Using PBEsol in CP2K, we search for the biaxial strain in the (001) plane at which the band gap of ZrHfTiGeO8 (I-4) lies within 0.01 eV of 3.03 eV. The crystal structures used here had been relaxed beforehand with another method, r2SCAN. The setting cannot be varied freely here, because results can be obtained at 0, +0.8, +1.6 and +2.4 % and at no other values.

At 0 %, the starting point, the result is 3.20 eV. The first run sat at the very edge of the available settings, and its value came out too high. That leaves only one direction in which to move, so the next run uses +1.6 %. The result is 3.09 eV. Drawing a straight line through the last two results, we expect the target near +2.47 %. We therefore run at +2.4 %, the closest setting available, and obtain 3.03 eV. That is close enough to 3.03 eV to meet the tolerance, and the search is therefore finished.